This search goes through 11 crystals of two elements to find one with a minimum direct gap of 0.607 eV within 0.100 eV. The calculations use PBE+D2 in ABINIT, one crystal at a time. For all candidates, the mean atomic mass is known in advance. The values are as follows.

```
candidate             mean atomic mass (u)
InSe (P6_3/mmc)                      96.90
BeS (wurtzite)                       20.54
ZrCl4 (P2/c)                         46.60
BeTe (wurtzite)                      68.31
MoTe2 (R3m)                         117.05
BeSe (wurtzite)                      43.99
GaN (rock salt)                      41.87
GaP (wurtzite)                       50.35
Li2S (antifluorite)                  15.31
Rb2Se (antifluorite)                 83.30
InTe (P6_3/mmc)                     121.21
```

Since earlier results for crystals of two elements show that a higher mean atomic mass mostly goes with a smaller minimum direct gap, the mean atomic mass serves as a guide in this search.

We start with BeTe, which gives 2.797 eV. This is too high, so a crystal with a higher mean atomic mass is next: InTe, whose mean atomic mass is 121.21 u. It gives 0.603 eV. The search is complete after two runs, with this crystal as the result.